# Reaching a target density in LaGa2BiO6 (P4/mmm) by varying the pressure

To find the pressure at which LaGa2BiO6 (P4/mmm) has a density of 8.535 g/cm³, within 0.020 g/cm³, a series of PBE calculations was run in Quantum ESPRESSO. Only the settings 0, 2.5, 5 and 10 GPa were available for the runs.

We start at 0 GPa, where the calculation yields 8.109 g/cm³. At this point the result is too low. It is known that pressure raises the density. This points the search toward 2.5 GPa, where the value is 8.222 g/cm³. A linear estimate from the last two results places the target near 9.4 GPa, so the next run is at 10 GPa, the closest available setting. It yields 8.534 g/cm³. The value is close enough to the target, and the search ends after three runs.